A search among films with (110) faces for a chosen electron affinity

Among 10 films with (110) faces, which one has an electron affinity of 3.5 eV to within 0.1 eV? We calculate the electron affinity with HSE06+D3(BJ) in VASP 6.6.1, taking one candidate at a time. The atomic positions and cell shapes had already been relaxed with PBEsol before the present calculations.

As a starting point, earlier calculations supply the band gap of each candidate, summarised below.

| candidate | crystal structure | film | band gap (eV) |
|---|---|---|---|
| SiC(110) | zinc blende | 6.2 Å, H-capped | 3.44 |
| SrTe(110) | rock salt | 9.4 Å | 2.47 |
| InSb(110) | zinc blende | 9.2 Å | 1.37 |
| CuI(110) | zinc blende | 4.2 Å | 3.28 |
| CdGeAs2(110) | I-42d | 6.3 Å | 0.86 |
| SnC(110) | zinc blende | 7.1 Å, H-capped | 2.96 |
| LiAsSe2(110) | C2/m | 10.9 Å | 0.94 |
| BAs(110) | – | 14 Å, As at the surface | 1.03 |
| Zn5S3O2(110) | – | 10 Å, O at the surface | 2.50 |
| InAs(110) | zinc blende | 10.7 Å | 1.31 |

For films with (110) faces, earlier results indicate that the electron affinity is mostly smaller where the band gap is larger. The choice of candidates follows this trend.

Our first calculation is for CdGeAs2(110), and the result is 4.6 eV.

The result lies above the target, and we therefore turn to a crystal with a larger band gap: SrTe(110), whose band gap is 2.47 eV. It gives 2.2 eV.

If the value changed linearly with the band gap, the target would lie at about 1.60 eV. Of the candidates still open, InSb(110) (1.37 eV) is the closest, and it gives 3.5 eV.

Since the result falls within the tolerance, the search ends with this crystal.